### The bulk modulus of crystals that contain aluminium compared with a target value

Among 9 crystals that contain aluminium, a crystal with a bulk modulus of 47.5 GPa, within 8.0 GPa, is sought. Calculations with AM05 in VASP are carried out for one candidate after another.

Earlier calculations provide the volume per atom of every candidate. The values are shown below.

```
candidate           volume per atom (Å³)
Al3SbAs2 (I-4m2)                   25.04
Al2PN (P3m1)                       14.95
AlSb (wurtzite)                    29.48
AlIr (CsCl type)                   13.32
AlGa2As3 (I-4m2)                   22.88
AlN (rock salt)                     8.26
AlAgTe2 (P3m1)                     26.25
AlF3 (R-3c)                        11.44
Mg2AlCuSe4 (I-42m)                 23.84
```

For crystals that contain aluminium, earlier results indicate that the bulk modulus mostly falls as the volume per atom rises. Candidates were therefore chosen on this basis.

First, AlIr is calculated, giving a bulk modulus of 250.9 GPa. With the result too high, AlSb is taken next, as its volume per atom of 29.48 Å³ is larger. It gives 52.2 GPa. The target of 47.5 GPa is matched within the tolerance by this crystal, and the search was closed after two runs.